Among 10 crystals of four elements, one with a formation energy of -1.44 eV/atom is sought. The tolerance is 0.08 eV/atom. Calculations use MACE-MPA-0 in MACE and cover one candidate per run.

Known values of the volume per atom from earlier calculations are listed for all candidates.

| candidate | structure | volume per atom (Å³) |
|---|---|---|
| KZn4PO3 | P-6m2 | 16.4 |
| Ba4BiPO | I4mm | 35.6 |
| LaTiAl2O6 | Imm2 | 10.3 |
| Tl9Sb2AsS9 | P3m1 | 30.0 |
| CsPbI2Br | P4/mmm | 49.6 |
| GaIn3Cu4O8 | P2/m | 13.6 |
| Ca2AgIO6 | Fm-3m | 14.0 |
| Zn2Cd3CuO6 | P3m1 | 14.5 |
| AlGa7C2O8 | P1 | 13.9 |
| Ca3HfTi2O9 | P-3m1 | 12.5 |

Earlier results cover crystals of four elements. Within this group, the formation energy is mostly higher when the volume per atom is larger. This trend guides the next choice.

The search starts with LaTiAl2O6. The calculated formation energy is -3.13 eV/atom. The result falls short. The search moves to a larger volume per atom. The candidate is Ba4BiPO, at 35.6 Å³. The result is -1.46 eV/atom. The tolerance is met. This crystal is the result of the search.